Which of the 8 crystals of space group P-4m2 that contain sulfur has an electronic permittivity of 6.5, to within 0.1? Calculations with PBE in VASP answer this, taking one candidate at a time. For each candidate, the minimum direct gap is available from earlier calculations. The values are these:

| candidate | minimum direct gap (eV) |
|---|---|
| Zn2SeS | 1.482 |
| Mg2SeS | 2.750 |
| MgZnS2 | 2.548 |
| ZnBeS2 | 3.262 |
| Be2TeS | 1.649 |
| Mg4Te3S | 2.076 |
| Be2SeS | 2.754 |
| CdZnS2 | 1.364 |

Among crystals of space group P-4m2 that contain sulfur, a larger minimum direct gap has in earlier results mostly gone with a lower electronic permittivity. The choice of candidates follows this rule.

The first candidate is Be2SeS, with an electronic permittivity of 5.7.

The result falls short of the target. The next candidate has a smaller minimum direct gap: Be2TeS (1.649 eV), giving 6.5.

This is the crystal sought. The search is complete after two runs.